### Finding the biaxial strain in the (0001) plane that gives LiNbO3 (R-3c) a chosen minimum direct gap

Which biaxial strain in the (0001) plane gives LiNbO3 (R-3c) a minimum direct gap of 2.749 eV? The tolerance is 0.010 eV. Runs with PBEsol in VASP settle this. Runs are available only at the following settings: -3, -1.5, 0, +1.5 and +3 %.

Starting at 0 % gives a value of 2.646 eV.

This is too low. One run does not show which way to go. A second run at -1.5 % gives 2.705 eV.

By a linear estimate, the target lies near -2.6 %. The next run uses -3 %, which is nearest. It gives 2.744 eV.

The result matches the target of 2.749 eV within the tolerance. The search stops after three runs.